Here the question is which of 14 crystals that contain fluorine gives a minimum direct gap of 6.622 eV. A deviation of 0.200 eV is allowed. The minimum direct gap is calculated candidate by candidate, using PW91 in GPAW. The structures came from an earlier relaxation. That relaxation used PBEsol. The mean atomic mass is already available for all candidates. The table gives it.

| candidate | structure | mean atomic mass (u) |
|---|---|---|
| MgF2 | P4_2/mnm | 20.77 |
| RbBe2BO3F2 | R32 | 22.26 |
| TlPF6 | R-3m | 43.67 |
| Sr3CdF8 | C2/m | 43.94 |
| LuOF | R-3m | 69.99 |
| AlF3 | R-3c | 20.99 |
| BaCaF4 | R-3m | 42.23 |
| RbMgF3 | cubic perovskite | 33.35 |
| PbF2 | Pnma | 81.73 |
| NaMgF3 | cubic perovskite | 20.86 |
| KMgF3 | cubic perovskite | 24.08 |
| BaSr3F8 | C2/m | 46.01 |
| LuSF | R-3m | 75.34 |
| InF3 | R-3c | 42.95 |

Among crystals that contain fluorine, a higher mean atomic mass mostly goes with a smaller minimum direct gap. Earlier results show this. We use it to pick the next candidate. The search begins with RbMgF3. The minimum direct gap is 7.378 eV. That is too high. So the next crystal should have a higher mean atomic mass. The choice is TlPF6, with a mean atomic mass of 43.67 u. It gives 6.311 eV. The last two results define a straight line. That line meets the target at a mean atomic mass near 40.66 u. So BaCaF4 is next, at 42.23 u. It yields 6.815 eV. The search ends here. This crystal is the one sought.